**The band gap across crystals of space group R3m that contain oxygen and the choice of a candidate**

We search 11 crystals of space group R3m that contain oxygen for a crystal with a band gap of 1.82 eV, accepting deviations up to 0.10 eV. Each candidate is calculated separately with PBE+D3(BJ) in CP2K 2026.2.

The table below gives, for each candidate, the mean nearest-neighbour distance obtained in earlier calculations.

```
candidate	mean nearest-neighbour distance (Å)
Cs2ZnSeSO6	1.973
Al2CO	1.909
Ga2CO	1.980
ZnAlInO4	1.956
GeSnCO	2.101
MgZn4O5	1.989
MgCd4O5	2.146
AlInCdO4	2.005
CsClO3	1.883
GaInCdO4	2.061
AlGaO3	1.866
```

For crystals of space group R3m that contain oxygen, earlier results indicate that a larger mean nearest-neighbour distance mostly comes with a smaller band gap, so the next candidate is picked accordingly.

As the first candidate we take GaInCdO4. Its band gap comes out at 0.59 eV. Because the last result is too low, we move to MgZn4O5, whose mean nearest-neighbour distance of 1.989 Å is smaller. The calculation yields 0.94 eV. Since the result lies below the target, we turn to a crystal with a smaller mean nearest-neighbour distance, namely Al2CO at 1.909 Å. It gives 0.00 eV. For Al2CO the result departs from the target instead of approaching it, so the mean nearest-neighbour distance cannot be all that matters. The search goes on from here. Because the last result is too low, we move to AlGaO3, whose mean nearest-neighbour distance of 1.866 Å is smaller. The calculation yields 1.86 eV. With this value inside the tolerance, the crystal sought has been found, and the search ends after four runs.